This section describes how I searched for the strain along [0001] under uniaxial stress at which the density of Pt6Si2Ge (P-6) equals 16.094 g/cm³ within 0.009 g/cm³, with calculations at the r2SCAN level in VASP 6.6.1. Only -2, -1, 0, +1 and +2 % can be used as settings.

A first run at 0 % results in 16.131 g/cm³.
The value so far is too high. Since stretching a crystal usually lowers its density, I moved to +1 %, which gave 16.088 g/cm³.
This is within the tolerance of the target, so I stopped the search here.
By interpolation between the runs, the value of exactly 16.094 g/cm³ corresponds to roughly +0.86 %.